We searched for the share of Ga replaced by Al that brought the lattice parameter a of Ga2Pt (antifluorite) to 5.919 Å, within 0.001 Å, using PBEsol calculations performed with CP2K. The grid of settings comprised 0, 12.5, 50, 75 and 100 % only.

Starting at 12.5 %, we obtained 5.928 Å.
The value was too high. To establish which way to proceed, a second run was carried out at 0 %, with the result 5.932 Å.
A linear estimate from the last two runs placed the target near 41 %, so the next run was made at 50 %, the closest available setting. It gave 5.919 Å.
This was within the tolerance, and the search ended.